The task was to find the biaxial strain in the (0001) plane that brought the mean nearest-neighbour distance of Li2NbBiO6 (R3) to 2.0279 Å, within 0.0020 Å. Calculations were done with PBEsol in VASP. Runs were possible only at 0, +1.5, +3 and +4.5 %.

Starting at 0 %, we obtained 2.0152 Å. The value was too low. Since stretching a crystal usually moves its atoms apart, the next run used +3 %, which gave 2.0417 Å. Following a straight line through the previous two runs to about +1.4 %, we ran at the nearest setting, +1.5 %, and obtained 2.0282 Å. It was within the tolerance, so the search stopped there.